Which of 10 crystals of space group Pmn2_1 has a minimum direct gap of 6.9 eV, within 0.2 eV? The minimum direct gap is calculated with GLLB-SC in GPAW, one candidate at a time. These calculations start from structures relaxed with rev-vdW-DF2.

Each candidate comes with a known mean atomic mass:

| candidate | mean atomic mass (u) |
|---|---|
| MgGeF4 | 28.82 |
| GeSnSe2 | 87.32 |
| Ge2IN | 71.54 |
| SnO | 67.35 |
| Ge2NCl | 48.68 |
| MgSnF4 | 36.50 |
| MgPbF4 | 51.25 |
| SiSnTe2F2 | 73.33 |
| Ge2PBr | 64.03 |
| GeSnS2 | 63.86 |

The choice of candidates draws on a trend seen in crystals of space group Pmn2_1. There, a higher mean atomic mass mostly goes with a smaller minimum direct gap. First up is SiSnTe2F2, with a result of 1.2 eV. That is too low, so the next candidate should have a lower mean atomic mass. The choice is MgSnF4, whose mean atomic mass is 36.50 u. It gives 5.8 eV. This is below the target. A candidate with a lower mean atomic mass should help, and MgGeF4 has one, at 28.82 u. Its result is 6.9 eV. The result falls within the tolerance. This is the crystal the search set out to find.